Which of 9 crystals that contain tantalum has a maximum zone-centre phonon frequency without LO shift of 617 cm⁻¹, within 30 cm⁻¹? We calculate the maximum zone-centre phonon frequency without LO shift one candidate at a time with PET-MAD-S 1.6 in UPET 0.3.1.

We start from the mean nearest-neighbour distance of the candidates, which earlier calculations provide and the following table shows.

\begin{tabular}{lrr}
\hline
candidate & structure & mean nearest-neighbour distance (Å) \\
\hline
HfTaC2 & P-6m2 & 2.2369 \\
HfTa2C3 & Immm & 2.2405 \\
Ta2NbPO10 & Amm2 & 1.7585 \\
Ti2TaNbSi4 & Pmm2 & 2.5868 \\
TaVW2 & Pmmm & 2.7368 \\
Ta2Ru & I4/mmm & 2.7666 \\
TaNb2P3 & I4/mmm & 2.4846 \\
Ta2NbCN2 & Amm2 & 2.1022 \\
Ta2NbV2C5 & Cm & 2.1306 \\
\hline
\end{tabular}

Earlier results for crystals that contain tantalum show that those with a larger mean nearest-neighbour distance mostly have a lower maximum zone-centre phonon frequency without LO shift. We use this to guide the choice.

The first candidate is TaNb2P3, and its maximum zone-centre phonon frequency without LO shift comes out as 372 cm⁻¹. We need a smaller mean nearest-neighbour distance and take HfTaC2, with 2.2369 Å. It returns 903 cm⁻¹. Since the value is too high, we choose HfTa2C3, with a larger mean nearest-neighbour distance of 2.2405 Å, and obtain 605 cm⁻¹. The result satisfies the target 617 cm⁻¹, so the search ends here. It takes three runs.